The question is at which pressure the lattice parameter a of In2SbAs (P-6m2) reaches 4.042 Å, within 0.004 Å. I approached it with PET-MAD-S 1.6 calculations in UPET 0.3.1. It should be said that the calculations are restricted to 0, 1, 2, 3 and 4 GPa.

At 0 GPa, the calculation gives 4.063 Å. Because pressure usually shortens the lattice parameters, and the current value is too high, the appropriate next step is 1 GPa. The run there gives 4.040 Å. This meets the target within the tolerance. The search is complete after two runs. For reference, interpolation between the calculated points puts the exact value of 4.042 Å at roughly 0.91 GPa.